# The minimum direct gap of Al2CS (R3m) as a function of biaxial strain in the (0001) plane

We determine the biaxial strain in the (0001) plane at which the minimum direct gap of Al2CS (R3m) reaches 1.705 eV, within 0.009 eV, using PBE calculations in Quantum ESPRESSO. Calculations are available only at -3.6, -2.4, -1.2 and 0 %.

At -1.2 %, the first calculation yields 1.763 eV. This is above the target, and a single run does not show which way to move, so a second run is made at -2.4 %. It gives 1.703 eV. The target of 1.705 eV is thus met within the tolerance, and the search stops here. By interpolating between the runs, we estimate that exactly 1.705 eV corresponds to about -2.36 %.